Here is how I searched the 9 crystals of space group R3m for one with an effective electron mass of 0.042 mₑ, to within 0.010 mₑ. Each effective electron mass was calculated separately with AK13 in VASP 6.6.1. The geometries come from an earlier relaxation with r2SCAN, not from these calculations. Each candidate's band gap was already available from earlier calculations, and the table below lists them.

| candidate | band gap (eV) |
|---|---|
| AlGa3InP5 | 2.04 |
| AlGa3InAs5 | 0.96 |
| SiC | 2.77 |
| AlGa3InN5 | 1.47 |
| AlGa3InSb5 | 0.38 |
| Al7Sb2As2P3 | 1.43 |
| B7Sb2As2P3 | 0.86 |
| AlGaIn2Sb4 | 0.35 |
| Ga3B2P5 | 1.16 |

Earlier results for crystals of space group R3m show that those with a larger band gap mostly have a larger effective electron mass, and I used this to guide the choice.

I started with AlGa3InP5, whose effective electron mass came out at 0.227 mₑ.

This was too high, which called for a smaller band gap. I chose Ga3B2P5 at 1.16 eV, and the result was 0.312 mₑ.

Ga3B2P5 did not behave as the rule of thumb suggested and moved the result away from the target. Evidently the band gap is not the whole story, and I kept going. Since the result was above the target, I moved to AlGaIn2Sb4, with a smaller band gap of 0.35 eV, and got 0.046 mₑ.

That matches 0.042 mₑ, so this crystal is the one the search was after.